I want to find the biaxial strain in the (001) plane at which the minimum direct gap of HfGeO4 (Cmmm) reaches 3.798 eV, within 0.008 eV, using evGW0@r2SCAN calculations in VASP. Geometries: relaxed earlier with r2SCAN, then kept fixed for these calculations. My runs have to be done at one of 0, +1, +2 and +3 %.

I started at 0 % and got 3.904 eV. My starting point was already at the end of the range, and the result there was too high. That leaves only one direction to go, so the next run was +2 %, which gave 3.799 eV. Good enough: the result is within tolerance, and I made two runs in total.